### A survey of crystals that contain gallium in search of a wanted longitudinal speed of sound

Suppose we need a crystal with a longitudinal speed of sound of 3.47 km/s, within 0.09 km/s, from a set of 11 crystals that contain gallium. Calculations with PBE in Quantum ESPRESSO 7.5 are done for one candidate after another. For each candidate, the mean atomic mass is known in advance, as listed here.

| candidate | mean atomic mass (u) |
|---|---|
| Al2GaSbAs2 (I-4m2) | 66 |
| GaIn2Sb3 (P3m1) | 111 |
| ScGaIn2O6 (R3) | 44 |
| YGa3N4 (Pm-3m) | 44 |
| GaN (zinc blende) | 42 |
| GaN (wurtzite) | 42 |
| GaBiO3 (cubic perovskite) | 65 |
| GaAl3N4 (P-43m) | 26 |
| AlGaInP3 (Imm2) | 51 |
| Ga2MoO6 (P4_2/mnm) | 37 |
| AlGa2P3 (P3m1) | 43 |

For crystals that contain gallium, a higher mean atomic mass mostly goes with a lower longitudinal speed of sound, as earlier results show. We use this to choose among the candidates.

A first calculation for GaBiO3 yields a longitudinal speed of sound of 5.65 km/s. The result is too high. Following the rule of thumb, we pick GaIn2Sb3, which has a higher mean atomic mass of 111 u, and obtain 3.50 km/s. It matches the target of 3.47 km/s, and the search stops with this crystal.